**Finding a crystal with a given formation energy among crystals that contain indium**

The task is to find, among 10 crystals that contain indium, a crystal whose formation energy is -0.200 eV/atom. A deviation of 0.050 eV/atom is allowed. The calculations use PBE in CP2K, one crystal after another.

Earlier calculations give the mean nearest-neighbour distance of each candidate. They are listed below.

| candidate | structure | mean nearest-neighbour distance (Å) |
|---|---|---|
| GaIn4As4N | I-4m2 | 2.510 |
| ScIn2Cu3O6 | C2/m | 1.943 |
| Al3In4As4P3 | R3m | 2.496 |
| GaIn2AsP2 | Imm2 | 2.523 |
| GaIn3Sb4 | P-43m | 2.791 |
| GaIn5SbAs5 | P3m1 | 2.661 |
| AlGaIn4Sb6 | Pm | 2.778 |
| InCuSi2O6 | C2/c | 1.699 |
| Zr4AlIn | P-6m2 | 2.897 |
| GaIn2Sb2As | P3m1 | 2.708 |

Among crystals that contain indium, a larger mean nearest-neighbour distance mostly goes with a higher formation energy. This is known from earlier results, and it guides our choice. We start with InCuSi2O6. The result is -1.926 eV/atom. Too low. We move to a larger mean nearest-neighbour distance and choose GaIn2Sb2As (2.708 Å). This gives -0.168 eV/atom. This crystal meets the target of -0.200 eV/atom. We stop after two runs.